Which of these 12 crystals that contain phosphorus has a minimum optical phonon frequency of 106 cm⁻¹, within 4 cm⁻¹? The minimum optical phonon frequency is calculated with LDA in GPAW, one candidate at a time. From earlier calculations, the candidates have the following values of bulk modulus.

```
candidate	structure	bulk modulus (GPa)
GaAlP2	P3m1	91
Nb2AsP	Imm2	199
In3Sb2P	Imm2	54
In3As2P	Imm2	64
AlGa2SbP2	I-4m2	78
AlIn2As2P	Cm	70
InB3P4	I-42m	135
NaCdP	P6_3mc	36
GaP	wurtzite	92
Al2InAs2P	I-4m2	75
In3AsP2	Imm2	69
BP	P-6m2	74
```

Earlier results for crystals that contain phosphorus show that those with a higher bulk modulus mostly have a higher minimum optical phonon frequency, which helps guide the choice.

Starting with AlGa2SbP2, the calculation gives 65 cm⁻¹. That is too low, so the next candidate has a higher bulk modulus: InB3P4, with 135 GPa. It gives 148 cm⁻¹. From a straight line through the last two points, the target corresponds to a bulk modulus of roughly 106 GPa. Among the remaining crystals, GaP with 92 GPa comes closest. It gives 73 cm⁻¹. Here the search comes to an end. Going by the rule that guided it and the results in hand, the crystal being sought would have a bulk modulus between 92 GPa and 135 GPa. None of the candidates still untried falls there. For reference, the closest result was 73 cm⁻¹, obtained for GaP.